Candidates: 9 crystals that contain lead. The density of each is calculated in turn with PBE in VASP until one reaches 3.74 g/cm³ within 0.20 g/cm³.

Known mean atomic mass for all candidates:

```
candidate           mean atomic mass (u)
Lu3PbF (Pm-3m)                    150.22
PbSb3 (Im-3m)                     143.12
SiPbS3 (P4mm)                      66.29
Cd3Pb4Te (Im-3m)                  161.70
Nb3Pb (Cu3Au type)                121.48
HfPb3I3 (Pm-3m)                   168.68
PbI3 (P6mm)                       146.98
WPb (rock salt)                   195.52
PbS (I4_1md)                      119.63
```

Among crystals that contain lead, mean atomic mass and density mostly rise together in earlier results: a higher mean atomic mass goes with a higher density. The search uses this. Cd3Pb4Te is calculated first. Its density is 9.13 g/cm³. Since the value exceeds the target, PbS is chosen next for its lower mean atomic mass of 119.63 u. Result: 7.30 g/cm³. The last value is too high. Moving to a lower mean atomic mass, the next candidate is SiPbS3, with 66.29 u. It gives 3.86 g/cm³. This is the crystal sought, and the search ends.